The task is to find the share of Cl replaced by I that gives Cs2Ge2Br3Cl3 (Cm) a density of 4.5 g/cm³ within 0.1 g/cm³. Each run is an LDA calculation in GPAW. We can run the calculations at 0, 33.3, 66.7 and 100 % and at no other setting.

The first run, at 0 %, gives 4.3 g/cm³. The opening run was at the limit of the settings and gave too low a value. All other settings are therefore on the same side, and 66.7 % came next. It returned 4.7 g/cm³.

Linearly, the last two runs point to about 33 %. The nearest setting is 33.3 %, and the calculation there gives 4.5 g/cm³. With this result inside the tolerance, the search is complete after three runs.

The table below lists every run from the steps above in chronological order.

| share replaced (%) | density (g/cm³) |
|---|---|
| 0 | 4.3 |
| 66.7 | 4.7 |
| 33.3 | 4.5 |